Among 12 crystals that contain antimony, one with a minimum direct gap of 1.56 eV, within 0.09 eV, was sought. The minimum direct gap was calculated for one candidate at a time with GPAW at the PBE0@PBE level. All structures had been relaxed previously, using PBEsol.

For all candidates, the mean atomic mass was known beforehand. The values are given below.

```
candidate,mean atomic mass (u)
Al3GaSb2As2 (P-4m2),68.0
ZnSb (Pbca),93.6
LiBeSb (P4/nmm),45.9
AlIn3SbP3 (R3m),73.3
B6Sb (R-3m),26.7
Li5SbO (F-43m),24.6
LaSb3O9 (C222_1),49.9
InBSbP (P3m1),69.6
Na6BiSbO8 (P2),37.3
TlSbI4 (Cmmm),139.0
Al2BSbAs2 (I-4m2),56.1
Mg3SbP (P3m1),45.1
```

Among crystals that contain antimony, a higher mean atomic mass has mostly been found together with a smaller minimum direct gap in earlier results. The choice of the next candidate is guided by this. The first candidate was B6Sb, for which a minimum direct gap of 3.84 eV was obtained. A result above the target was obtained, so ZnSb was selected, having a higher mean atomic mass of 93.6 u. The calculation gave 1.53 eV. This crystal meets the tolerance and is recorded as the result of the search, which required two runs.